# MnZn2Te3 (Imm2): strain along [100] under uniaxial stress needed for a given uniaxial stress

For MnZn2Te3 (Imm2), the question is which strain along [100] under uniaxial stress gives a uniaxial stress of 0.320 GPa within 0.070 GPa. Each run is a PET-OMat-S calculation in UPET 0.3.1. Calculations are available only at -1.6, -0.8, +0.8 and +1.6 %.

A first calculation at -0.8 % yields -0.358 GPa. The current result is too low, and more stretching needs more tensile stress. The search therefore moves to +0.8 %. This gives 0.357 GPa.

This satisfies the tolerance. No more settings are tried. Interpolating between runs gives about +0.717 % for exactly 0.320 GPa.